The strain along [100] under uniaxial stress at which the density of GeSnO4 (Cmmm) reaches 6.387 g/cm³, within 0.010 g/cm³, is sought by calculations with PBEsol in VASP. The available settings are limited to 0, +1.5, +3 and +4.5 %.

The search is started at 0 %, where 6.547 g/cm³ is obtained. Because stretching a crystal usually lowers its density, and the value so far is too high, the search was moved to +1.5 %. A value of 6.483 g/cm³ was found. The last step went the right way but not far enough, so +4.5 %, further on, is run next. It gives 6.348 g/cm³. A straight-line estimate through the last two points gives about +3.6 %. The nearest available setting is +3 %, and it yields 6.416 g/cm³. 6.387 g/cm³ is bracketed by the results for +3 % and +4.5 %, two neighbouring settings, but neither result is within the tolerance, so no setting is found. The nearest result, 6.416 g/cm³, was obtained for +3 %. Interpolation along a straight line between the two gives about +3.6 %.

All runs are reported below in the sequence in which they were performed.

```
strain (%)  density (g/cm³)
0                     6.547
1.5                   6.483
4.5                   6.348
3                     6.416
```